Matching a required minimum direct gap within crystals of space group P-4m2

The task is to identify which of 11 crystals of space group P-4m2 reaches a minimum direct gap of 5.08 eV within 0.10 eV. Calculations with PBE0@PBE in GPAW 26.7.0 treat one candidate at a time. The structures were taken from an earlier relaxation with PBEsol. Each candidate's mean atomic mass is known in advance and appears in the following table.

| candidate | mean atomic mass (u) |
|---|---|
| Si3Sn | 51 |
| ZrGeO4 | 38 |
| NbAlO4 | 31 |
| CdHgS2 | 94 |
| CdZnS2 | 60 |
| Al6AsP5 | 33 |
| GaAlAs2 | 62 |
| KLiH2S2 | 19 |
| NbInO4 | 45 |
| Al2AsP | 40 |
| Zn2SeS | 60 |

For crystals of space group P-4m2, earlier results indicate that the mean atomic mass and the minimum direct gap mostly move in opposite directions: a higher mean atomic mass tends to accompany a smaller value of minimum direct gap. The choice of candidates follows this.

Starting with ZrGeO4, the minimum direct gap is found to be 3.28 eV. The result lies below the target. The search therefore moves to NbAlO4, whose mean atomic mass is lower at 31 u, and obtains 5.00 eV. The crystal therefore meets the requirement, and no further candidate is examined.